**Searching crystals of space group Cm that contain antimony for one with a wanted Young's modulus**

You wanted to know which of the 9 crystals of space group Cm that contain antimony has a Young's modulus of 64.4 GPa, within 2.0 GPa. Since the Young's modulus has to be calculated for one candidate at a time, I ran them one after another with MACE-MPA-0 in MACE.

The following table gives the mean nearest-neighbour distance of all the candidates, as found in earlier calculations.

```
candidate       mean nearest-neighbour distance (Å)
In4Sb2AsP                                    2.6758
Al2Ga3InSb4As2                               2.5894
Bi2Sb2Te5Se                                  3.0310
Ga4SbAsP2                                    2.4293
Al4GaSb5                                     2.6846
Ga3InSb4                                     2.7042
In4SbAsP2                                    2.6260
B4SbAsP2                                     2.0280
Al4SbAsP2                                    2.4232
```

In earlier results for crystals of space group Cm that contain antimony, the ones with a larger mean nearest-neighbour distance mostly have a lower Young's modulus, so I picked candidates with that in mind.

The first candidate was Ga3InSb4, with a Young's modulus of 61.4 GPa. Being too low, the result pointed to a crystal with a smaller mean nearest-neighbour distance. That was Al4GaSb5, at 2.6846 Å, with a result of 65.7 GPa. That makes this crystal the one being looked for, and the search stops here.